Selecting among crystals that contain gallium by band gap

This search covered 12 crystals that contain gallium and sought a band gap of 3.7 eV, within 0.1 eV. Each candidate was calculated individually with r2SCAN+rVV10 using VASP. The crystal structures had been relaxed with PBEsol before these calculations.

For all candidates, the mean atomic mass was available beforehand and is listed below.

```
candidate   structure  mean atomic mass (u)
GaBSbN           Pmm2                 54.08
Ga2O3            R-3c                 37.49
Ga3AlN4            Cm                 36.52
Ga2SiGeO7          Cm                 32.01
Lu2GaPt8Sb        R3m                175.17
Ti2GaTlS6        Pmm2                 56.22
AlGaIn2N4         I-4                 47.80
SrAl2Ga2         C2/m                 56.21
KNaGa2O4          P-1                 33.19
YAlGaN3            Cm                 37.94
Sc2GaPt8Sb        R3m                153.50
Ga3Sb2N         I-4m2                 77.78
```

The selection relied on a trend observed earlier for crystals that contain gallium: where the mean atomic mass was higher, the band gap was mostly smaller. For Sc2GaPt8Sb, calculated first, the band gap came out as 0.0 eV. To raise the result, we selected AlGaIn2N4, whose mean atomic mass of 47.80 u was lower, and obtained 1.4 eV. As the result was too low, Ga2SiGeO7 followed, with a lower mean atomic mass of 32.01 u. It gave 3.8 eV. The result met the target of 3.7 eV within the tolerance, and this crystal was taken as the one sought.